## Screening crystals of space group R-3m by bulk modulus

We search 17 crystals of space group R-3m for a bulk modulus of 320.1 GPa, within 10.0 GPa. Candidates are calculated one by one with PET-OMAD-S in UPET. We already know the volumes per atom from earlier calculations. They are:

| candidate | volume per atom (Å³) |
|---|---|
| NaGaSe2 | 21.4 |
| Sr2IN | 26.0 |
| AlInBi2 | 27.7 |
| K4CdBi2 | 45.7 |
| Sr2PI | 33.3 |
| NbW4 | 16.0 |
| K3Cu3P2 | 22.4 |
| Hf3NbN4 | 11.2 |
| ZrHf | 21.9 |
| NbPt | 16.1 |
| CdPbSe2 | 25.2 |
| VMoN2 | 9.2 |
| Nb3Al3N8 | 10.8 |
| Rh2W2C | 12.8 |
| MgAg | 18.1 |
| SrNiCl6 | 23.0 |
| Zr2AlB6 | 9.7 |

In crystals of space group R-3m, a larger volume per atom tends to come with a lower bulk modulus. Earlier results show this, and it steers the next pick.

Starting with SrNiCl6, we obtain 19.2 GPa. This lies below the target. We move to a smaller volume per atom and pick Zr2AlB6 (9.7 Å³). It gives 210.0 GPa. That is too low. So we take a crystal with a smaller volume per atom: VMoN2, at 9.2 Å³. It gives 320.3 GPa. This is the crystal we looked for.